We now ask at which pressure the density of Al4SbAs3 (R3m) reaches 4.16 g/cm³, to within 0.02 g/cm³, and we answer this with calculations using PBE in VASP. The calculations, however, can be carried out only at 0, 2, 4 and 8 GPa, so any answer has to come from among these settings.

The first run, at 0 GPa, gives 3.75 g/cm³. So far the result is too low. Physics tells us that pressure raises the density, and following that hint we move to 4 GPa, where the value comes out at 3.97 g/cm³. If we draw a straight line through the last two results, it meets the target at roughly 7.5 GPa. We therefore run at 8 GPa, the closest setting available, and obtain 4.16 g/cm³. This meets the target of 4.16 g/cm³ within the tolerance, which brings the search to an end.